Target: a mean nearest-neighbour distance of 1.7542 Å (within 0.0010 Å) for SrCa2P2O8 (R-3m). The strain along [0001] under uniaxial stress is varied and each setting is calculated with PBEsol+D3(BJ) in SIESTA. The answer is limited to the computed settings, which are 0, +1.2, +2.4 and +3.6 %.

Starting at 0 %, the run gives 1.7406 Å. So far the value is too low. It is known that stretching a crystal usually moves its atoms apart. Accordingly +2.4 % is tried next and yields 1.7539 Å. The result lies within the tolerance, and the search stops here.